## Which biaxial strain in the (10-10) plane gives BeO (wurtzite) the volume per atom we want?

The task is to find the biaxial strain in the (10-10) plane at which BeO (wurtzite) has a volume per atom of 7.07 Å³, within 0.01 Å³. I use MACE-MPA-0 in MACE 0.3.16 for the calculations. You can choose among 0, +0.8, +1.6 and +2.4 %, since these are the settings at which runs can be done.

Starting at +0.8 %, I obtain 7.16 Å³. With the value too high, I look at what we know: stretching a crystal usually gives it more volume. This points me to 0 %, and that run gives 7.07 Å³. That is within the tolerance, which ends the search.